Looking through crystals that contain lead for a given minimum direct gap

Here 13 crystals that contain lead are checked one at a time for a minimum direct gap of 2.04 eV, to within 0.10 eV, using LAK in VASP 6.6.1. Here is the formation energy of each candidate, from earlier calculations.

| candidate | structure | formation energy (eV/atom) |
|---|---|---|
| HfTiPb2O6 | R3m | −2.805 |
| CaTi2PbO6 | P4/mmm | −3.038 |
| PbTiO3 | P4mm | −2.685 |
| CaPbPBr | Pmm2 | −1.016 |
| CsPbCl3 | cubic perovskite | −1.882 |
| Ti2SiPbO6 | P4mm | −2.527 |
| SrHf2PbO6 | Pmm2 | −3.347 |
| CsPbI3 | cubic perovskite | −1.333 |
| TiPbSO2 | P4/mmm | −2.005 |
| Zr2HfPb3O9 | P3m1 | −2.869 |
| CsPbBr3 | cubic perovskite | −1.662 |
| CsPbF3 | cubic perovskite | −2.897 |
| KPbCl3 | cubic perovskite | −1.728 |

The choice is guided by earlier results for crystals that contain lead. There, crystals with a higher formation energy mostly had a smaller minimum direct gap. Candidate one is CsPbBr3, which gives 2.39 eV. The last result sits above the target. Next comes CsPbI3, with its higher formation energy of −1.333 eV/atom, and it gives 2.00 eV. That fits the target of 2.04 eV. The crystal is found after two runs.